This section determines the biaxial strain in the (001) plane at which the volume per atom of CdTe (zinc blende) reaches 33.7 Å³, within 0.1 Å³, using PBEsol calculations in VASP. Runs can be carried out at -3, -2, -1 and 0 %, and at no other setting.

At 0 %, the initial run gives 34.2 Å³. It is known that stretching a crystal usually gives it more volume. As the result so far is too high, the search moves to −1 %, where the value is 34.0 Å³.

Continuing in the same direction, the next run at −2 % gives 33.7 Å³. The target of 33.7 Å³ is thereby met within the tolerance, and the search ends after three runs.